We want to know at which share of Ni replaced by Pd the net spin moment per atom of LaNi5 (P6/mmm) comes to 0.28 μB, allowing 0.01 μB either way. r2SCAN calculations in VASP will tell us. The available runs cover 0, 20, 60 and 80 %, and no other settings.

Our first run is at 80 %. The result is 0.18 μB. With 60 %, the next run gives 0.23 μB. This is the only direction left, because the first run used the last setting at one end of the range and its value was too low. This is an improvement, but not yet enough, so we continue to 20 % and get 0.26 μB. That moved toward the target, but not far enough. The next run is further on, at 0 %, and gives 0.28 μB. This lies within the tolerance of the target, so no further runs are needed.

Here are all of these runs together, in the order we carried them out.

| share replaced (%) | net moment per atom (μB) |
|---|---|
| 80 | 0.18 |
| 60 | 0.23 |
| 20 | 0.26 |
| 0 | 0.28 |